Calculations with PBEsol in VASP were used to find the strain along [1-100] under uniaxial stress that brings the density of ZrTaWC3 (P-3m1) to 12.181 g/cm³ within 0.007 g/cm³. The computed settings are restricted to -2.4, -1.6, -0.8 and 0 %.

The initial calculation at 0 % yields 12.136 g/cm³. The result is too low. The side of the next step is fixed by the fact that stretching a crystal usually lowers its density, and the run at −0.8 % gave 12.182 g/cm³. This is within the tolerance, and the search ends after two runs.